Finding the biaxial strain in the (100) plane that gives In2O3 (C2/m) a chosen mean nearest-neighbour distance

This section finds the biaxial strain in the (100) plane at which In2O3 (C2/m) has a mean nearest-neighbour distance of 2.0906 Å, within 0.0010 Å. The runs use PET-OMAD-S+D3(BJ) in UPET 0.3.1. Runs are available only at -2, -1, 0, +1 and +2 %.

Starting at 0 %, the value is 2.0804 Å. So far the value is too low. It is known that stretching a crystal usually moves its atoms apart. The search therefore moves to +2 %, which gives 2.0909 Å. That is within the tolerance, so no further run is needed. Interpolation between the runs puts the exact value of 2.0906 Å at about +1.94 %.